Task for ZnAl6SiN8 (Pm): tune the biaxial strain in the (010) plane until the electronic permittivity hits 4.718, within 0.003. All runs use PBE in the unnamed plane-wave code. The setup allows runs at -1.5, -0.75, 0, +0.75 and +1.5 % and at no other settings.

We begin with −0.75 %, which yields 4.724.

That is too high, and one run does not show which way to go. A second run at +0.75 % gives 4.768.

We reverse direction and run at −1.5 %, since the last step goes the wrong way. Result: 4.709.

No setting meets the target. The neighbouring settings −1.5 % and −0.75 % bracket 4.718, yet both miss the tolerance. −0.75 % comes closest at 4.724, and linear interpolation puts the target near −1.05 %.